To determine which of 9 crystals that contain tantalum has a Young's modulus of 502.7 GPa (tolerance 10.0 GPa), successive PBEsol calculations were performed in the unnamed code, one candidate at a time.

Earlier calculations provide the formation energy of each candidate. These are collected in the following table.

| candidate | formation energy (eV/atom) |
|---|---|
| TaIr (P4/mmm) | -0.5878 |
| Ta3Nb (Fm-3m) | 0.0042 |
| TaSi3C4 (P3m1) | -0.0668 |
| TaNb5N6 (P-62m) | -1.3095 |
| TaPt (P4/mmm) | -0.6678 |
| TaNi2Si2 (I4/mmm) | -0.5765 |
| Ti3TaSi2Ge2 (Pmmm) | -0.4732 |
| Ti3TaSi4 (Pmm2) | -0.5233 |
| TiTaW2Si4 (Pmm2) | -0.2978 |

The selection relied on a trend seen in earlier results for crystals that contain tantalum, in which a higher formation energy usually accompanies a lower Young's modulus.

The search started with Ta3Nb, yielding 170.5 GPa. The result lies below the target. The next candidate, TaPt, has a lower formation energy (-0.6678 eV/atom) and gave 338.2 GPa. Since the value was too low, TaNb5N6 was calculated next, its formation energy of -1.3095 eV/atom being lower. The result was 536.7 GPa. The search was therefore concluded without a match. The results, taken together with the guiding rule, place the formation energy of the sought crystal between -1.3095 eV/atom and -0.6678 eV/atom, whereas no remaining candidate lies in that interval. Of the crystals examined, TaNb5N6 came nearest, with 536.7 GPa.